The task is to find the biaxial strain in the (100) plane that brings the mean nearest-neighbour distance of Hg3Bi2S2Cl8 (C2/m) to 2.5938 Å within 0.0004 Å. I use r2SCAN+D3(BJ) in VASP 6.6.1 for each run. The settings available to me are -0.8, 0, +0.8 and +1.6 %, and nothing in between.

Starting at 0 %, I get 2.5880 Å. The result is too low. I know that stretching a crystal usually moves its atoms apart, so the next setting is +0.8 %. It gives 2.5908 Å.

A linear estimate from the last two runs puts the target at about +1.66 %. I use the nearest setting, +1.6 %, and obtain 2.5936 Å. With this I have met the target of 2.5938 Å after three runs.